Among 14 crystals that contain nickel, we looked for a density of 10.07 g/cm³ to within 0.30 g/cm³, calculating one candidate at a time with r2SCAN+rVV10 in VASP. The candidates and their already known mean atomic masses were as follows.

| candidate | structure | mean atomic mass (u) |
|---|---|---|
| NiSe2 | P6_3/mmc | 72.21 |
| CoNi7Si4 | P-3m1 | 48.51 |
| NiPSe3 | R-3 | 65.32 |
| FeCo3Ni3Pt | P4mm | 75.48 |
| Ni3Pd | R-3m | 70.62 |
| Ti4Ni3PtGe4 | P-43m | 71.10 |
| NiSi | Pmmn | 43.39 |
| Hf2TiNiSi4 | Pm | 71.98 |
| NiPt7Si7Ge | Pm | 105.84 |
| NiPt3 | Cu3Au type | 160.98 |
| Co2NiIrGe4 | Pm | 82.41 |
| LaNi2Ge2 | I4/mmm | 80.31 |
| FeNi | P4/mmm | 57.27 |
| Ni2RuSi6 | I4/mmm | 43.00 |

Earlier results had shown that, for crystals that contain nickel, the mean atomic mass and density mostly rise together, a higher mean atomic mass going with a higher density. This informed the choice. For NiPt7Si7Ge, the first candidate, the result was 11.87 g/cm³. This was too high, so a crystal with a lower mean atomic mass came next: Co2NiIrGe4, whose mean atomic mass is 82.41 u. It gave 10.02 g/cm³. So this was the crystal in question, found after two runs.